The task is to find the pressure at which MgS (rock salt) has a minimum direct gap of 4.100 eV, to within 0.050 eV. Calculations with PBEsol, run in VASP 6.6.1, are used for this. Only the settings 0, 3, 6, 9 and 12 GPa can be computed.

We begin at 9 GPa, which yields 4.501 eV. The result exceeds the target, but from one run alone the direction of change is unknown. A second run at 6 GPa gives 4.257 eV. A straight line through the last two points puts the target near 4.1 GPa. We run at 3 GPa, the nearest available setting, and obtain 3.994 eV. Thus no setting qualifies. The target of 4.100 eV is bracketed by 3 GPa and 6 GPa, adjacent in the list of settings, and both fall outside the tolerance. Closest: 3 GPa, with 3.994 eV. Linear interpolation between the two results: about 4.2 GPa.